Setting the band gap of SnS2 (CdI2 type) by shear strain between [11-20] and [1-100]

We looked for the shear strain between [11-20] and [1-100] that brings the band gap of SnS2 (CdI2 type) to 2.773 eV (tolerance 0.010 eV), calculating with PBE0 in PySCF. Relaxation of the structures had been done with r2SCAN+D3(BJ) ahead of these runs. Calculations can only be run at the following settings: 0, +1.5, +3 and +4.5 %.

We started at +1.5 %, which gives 2.804 eV. Too high, but a single run gives no direction, so we added a run at 0 %. It gives 2.869 eV. That step went the wrong way, so we tried +4.5 %, on the other side, which gives 2.658 eV. Since +1.5 % and +4.5 % bracket the target, the next run is at +3 %, which gives 2.733 eV. The search ends without a match. The results for +1.5 % and +3 %, which are neighbours, bracket 2.773 eV, yet both fall outside the tolerance. +1.5 % comes closest with 2.804 eV. Linear interpolation puts the target at about +2.2 %.